The question is which strain along [100] under uniaxial stress brings the volume per atom of ReMoS4 (Pm) to 17.628 Å³, within 0.009 Å³. Each run uses r2SCAN+D3(BJ) in VASP 6.6.1. Runs can be made at -1, -0.5, 0, +0.5 and +1 % and at no other settings.

Run one: −0.5 %, with 17.679 Å³.

So far the result is too high, and stretching a crystal usually gives it more volume. The search therefore moves to −1 %: 17.633 Å³.

That meets the target of 17.628 Å³ within tolerance. The search stops here, after two runs.